## Pressure needed for a chosen lattice parameter a in ZrP (rock salt)

This search finds the pressure for which the lattice parameter a of ZrP (rock salt) equals 5.2730 Å within 0.0040 Å. Calculations: LAK, VASP 6.6.1. The search is limited to 0, 2.5, 5 and 7.5 GPa. Runs at other settings are not possible.

At 0 GPa, the first run gives 5.3327 Å.

Because pressure usually shortens the lattice parameters, a result that is too high calls for a move toward 5 GPa. That run gives 5.2723 Å.

This is within the tolerance, so the search ends.